**Tuning the band gap of AlAs (zinc blende) by biaxial strain in the (001) plane**

The band gap of AlAs (zinc blende) should come to 1.082 eV, within 0.020 eV. The biaxial strain in the (001) plane that achieves this is sought with PBEsol in GPAW. At -4.5, -3, -1.5 and 0 % a run is possible, and at no other setting.

The first run, at 0 %, gives 1.340 eV. Already at an end of the range, the first run gave a value that is too high. That leaves settings on one side only. Next is -3 %, which gives 1.082 eV. Close enough to 1.082 eV. The search stops after two runs.